For Sr2PbO4 (Pbam), the question is which strain along [100] under uniaxial stress gives a transverse strain of 0.24 %, to within 0.04 %. It is answered with PBEsol calculations in VASP. Only the following settings can be calculated: -1.5, -0.75, +0.75 and +1.5 %.

A first run at +1.5 % yields -0.43 %.

Because a crystal that is stretched in one direction usually shrinks across it, a value that is too low points towards -0.75 %. That setting yields 0.23 %. That meets the target of 0.24 % within the tolerance, and the search stops after two runs.